The question here is at which share of S replaced by Te the formation energy of Cd3SeS2 (Cm) reaches -0.5632 eV/atom, within 0.0070 eV/atom. Calculations with PBE in the unnamed code answer it. One thing to be aware of is that the setting cannot be varied freely. Runs are possible at 0, 25, 50, 75 and 100 % and at no other values.

A first run at 100 % gives -0.5023 eV/atom. Starting at an extreme setting has a useful consequence here: the value was too high, so every remaining candidate lies on the same side. The next run used 50 % and returned -0.5613 eV/atom. Since this is within the tolerance, the search is finished, with two runs in total.